Matching a wanted change in volume per atom among indium-doped crystals that contain oxygen

We search 12 indium-doped crystals that contain oxygen for a change in volume per atom of 0.902 %, allowing a deviation of 0.080 %. The calculations, one candidate at a time, use CHGNet 0.3.0 in the chgnet package.

From earlier calculations we know the distance to the site's neighbours of each candidate, and these values are collected in the table that follows.

```
candidate  crystal structure                                                                defect  mean distance to neighbours (Å)
CdH2O2                    Cm                                            In-doped, cell of 30 atoms                           2.2220
HfCdO3                   R3c                                            In-doped, cell of 30 atoms                           2.2022
Ba2TiSnO6              Fm-3m                                            In-doped, cell of 40 atoms                           2.1816
WMoPb2O8                 I-4                                            In-doped, cell of 24 atoms                           2.4549
CdSnO3                   R32                                            In-doped, cell of 30 atoms                           2.2267
ScZn3AlO6                R3m                                            In-doped, cell of 44 atoms                           2.0971
FeBO3                   R-3c                                            In-doped, cell of 40 atoms                           2.1822
Mg3ZnO4                 Pmm2  In-doped, +0.75% biaxial strain in the (010) plane, cell of 32 atoms                           2.1222
V2Mn2O7                 C2/m                                            In-doped, cell of 33 atoms                           2.1991
BaSrTi2O6               P4mm                                            In-doped, cell of 40 atoms                           2.1541
SnO2                    Pa-3                                            In-doped, cell of 24 atoms                           2.1923
ZrSn3O8                 Immm                                            In-doped, cell of 24 atoms                           2.1726
```

We can guide the search with a trend seen in earlier results for indium-doped crystals that contain oxygen: where the distance to the site's neighbours is larger, the change in volume per atom is mostly smaller.

The first candidate is In-doped SnO2, and the calculation gives 0.075 %. Since we are below the target, the next candidate should have a smaller distance to the site's neighbours. We choose In-doped ZrSn3O8, whose distance to the site's neighbours is 2.1726 Å, and get 0.924 %. This crystal is therefore the one we were looking for, and the search ends here.